A value of the pressure is looked for at which the Fermi velocity of AgIrW2 (Pmm2) lies within 0.008 ×10⁵ m/s of 4.028 ×10⁵ m/s. The calculations are done in SIESTA with PBE. It should be kept in mind that runs are possible at 0, 3, 6 and 12 GPa and at no other settings.

The first run is made at 0 GPa, and a value of 3.870 ×10⁵ m/s is obtained.

A value that is too low was found at the first setting, which lies at the edge of the available range. All remaining candidates are on one side of it. 6 GPa is therefore chosen, and the result is 3.951 ×10⁵ m/s.

If a straight line is drawn through the last two results, the target is reached at about 11.7 GPa. The run is made at the nearest available setting, 12 GPa, and gives 4.025 ×10⁵ m/s.

The result is close enough to the target, 4.028 ×10⁵ m/s, and no further runs are needed. In total, three runs were made.